Problem: find a crystal among 9 crystals of space group P3m1 with an elastic constant C12 of 58.0 GPa, within 3.0 GPa. Method: calculate the elastic constant C12 with PET-OMat-S in UPET, candidate by candidate.

The volume per atom of the candidates, from earlier calculations, is as follows.

```
candidate   volume per atom (Å³)
Cu6Te2SeS3                  20.4
Si12Sn3C                    21.1
Al6Sb3As2P                  26.3
Zn5CuO6                     12.3
Al3CoNiIr                   12.6
TaSnPbC                     21.6
MgZn2CdS4                   22.4
In2Cu3Ag                    17.4
B3AsPN                      10.6
```

In crystals of space group P3m1, as earlier results show, the elastic constant C12 is mostly lower where the volume per atom is larger. This points to which candidate to take.

The search starts with Al3CoNiIr, which gives 131.3 GPa.

The result is above the target. We therefore turn to a crystal with a larger volume per atom, namely MgZn2CdS4 (22.4 Å³), and obtain 44.9 GPa.

The linear estimate from the last two results is a volume per atom of about 20.9 Å³. Of the crystals left, Si12Sn3C, at 21.1 Å³, is nearest, and it gives 57.0 GPa.

No further crystals need to be checked, since this one is within the tolerance of the target.